At which biaxial strain in the (001) plane does the band gap of CeO2 (fluorite) come to 3.56 eV, within 0.01 eV? Calculations with HSEsol in VASP are used to answer this. Structures used here come from an earlier relaxation with r2SCAN. Runs are possible at -1.5, -0.75, 0, +0.75 and +1.5 % only, so the answer has to be one of these settings.

Starting at +0.75 %, the calculation gives 3.44 eV. Since the value is below the target and a single run gives no direction, a second run follows at -0.75 %, giving 3.54 eV.

The last step went the right way but not far enough, so the next run is at -1.5 %, further on. It gives 3.56 eV. This is within the tolerance, and the search ends after three runs.

The complete set of runs, in the order in which they were made, is given in the table below.

| strain (%) | band gap (eV) |
|---|---|
| 0.75 | 3.44 |
| -0.75 | 3.54 |
| -1.5 | 3.56 |